# Setting the pressure to hit a target mean nearest-neighbour distance for Ti7C2N5 (C2/m)

The mean nearest-neighbour distance of Ti7C2N5 (C2/m) should come to 2.0861 Å, within 0.0010 Å. I searched for the pressure that does this, using PBEsol in VASP. The calculations can only be done at 0, 4, 8 and 12 GPa, so those are the values to pick from.

I began with a run at 4 GPa. It came out at 2.0947 Å. So far the value is too high. Since pressure usually brings the atoms closer together, the next setting should be 8 GPa. It gives 2.0864 Å. This lies within the tolerance of the target. The search took two runs.